### TiAl3 (I4/mmm): finding the pressure that gives the wanted Fermi velocity

This search looks for the pressure giving TiAl3 (I4/mmm) a Fermi velocity of 4.753 ×10⁵ m/s, with a tolerance of 0.005 ×10⁵ m/s. Each run is a PBE calculation in CP2K. The geometries used here come from an earlier relaxation with PBEsol. For reference, the available settings are 0, 1.5, 3, 4.5 and 6 GPa, and no others.

The first run, at 6 GPa, gives 4.778 ×10⁵ m/s.

Value too high on the first run, at the limit of the range. With only one side left to try, 3 GPa is the obvious next step. It returns 4.732 ×10⁵ m/s.

By a linear estimate the target sits at about 4.4 GPa, so the next run is at the nearest available setting, 4.5 GPa. Result: 4.755 ×10⁵ m/s.

That is near enough to 4.753 ×10⁵ m/s. Search finished after three runs.

For the record, every run described above, oldest first:

| pressure (GPa) | mean Fermi velocity (×10⁵ m/s) |
|---|---|
| 6 | 4.778 |
| 3 | 4.732 |
| 4.5 | 4.755 |